Finding the share of Si replaced by As that gives SiGe (Iba2) a chosen lattice parameter c

At which share of Si replaced by As does the lattice parameter c of SiGe (Iba2) come to 6.77 Å, within 0.01 Å? We determine this with PBEsol in GPAW. Only the settings 0, 6.25, 12.5 and 25 % are open to calculation.

At 12.5 %, the first run yields 6.81 Å. This lies above the target, and a single run does not show which way to go, so we make a second run at 6.25 %, which gives 6.79 Å.

The result approaches the target but does not reach it. A run further on, at 0 %, gives 6.77 Å. This lies within the tolerance of the target, so the search ends.